**Finding the right biaxial strain in its plane for a chosen ionisation energy in WMo3S8 (single layer)**

At which biaxial strain in its plane does the ionisation energy of WMo3S8 (single layer) reach 5.814 eV, give or take 0.010 eV? Calculations with PBE in VASP can answer that. Runs are possible at 0, +0.8, +1.6 and +3.2 %, and at no other settings.

The first run, at 0 %, gives 5.871 eV. The opening run sat at one end of the range of settings, and its value was too high. With only one direction left to explore, we move to +1.6 %, which produces 5.765 eV. A straight line through the last two runs reaches the target at about +0.86 %. The nearest available setting is +0.8 %, which gives 5.819 eV. With this result inside the tolerance, the search is complete after three runs.